# Adjusting the pressure to reach a required band gap of HfCd4SnO8 (P2/m)

For HfCd4SnO8 (P2/m), the pressure is sought at which the band gap comes to 1.146 eV (within 0.007 eV). Calculations with TPSS in VASP 6.6.1 were used for this. Structural relaxation was done separately with r2SCAN, and the relaxed structures were used as input. Calculations can be carried out at 0, 2.5, 5 and 7.5 GPa only.

A first calculation was made at 0 GPa, giving 1.055 eV. The first run was made at an extreme of the available settings, and its result was too low. Only settings on one side therefore remain, so 5 GPa was tried next. This gave 1.147 eV. The result is close enough to the target of 1.146 eV, and two runs were needed in total. If the runs are interpolated, exactly 1.146 eV corresponds to about 4.95 GPa.